### Search over biaxial strain in the (100) plane for a chosen in-plane stress of Ta2NbWMo2 (Cmm2)

I want the biaxial strain in the (100) plane that brings the in-plane stress of Ta2NbWMo2 (Cmm2) to 4.318 GPa, within 0.400 GPa, and I find it through PBEsol calculations in the unnamed plane-wave code. The available settings are -1, -0.5, +0.5 and +1 %. I cannot run the calculation at any other value.

The run at -0.5 % comes first and gives -2.083 GPa. At this point the result was too low. It is known that more stretching needs more tensile stress, so the next run used +0.5 % and gave 2.078 GPa. A straight line through the last two runs reaches the target at about +1.04 %. The nearest available setting is +1 %, which gives 4.109 GPa. With that, the target is met and no further runs are needed.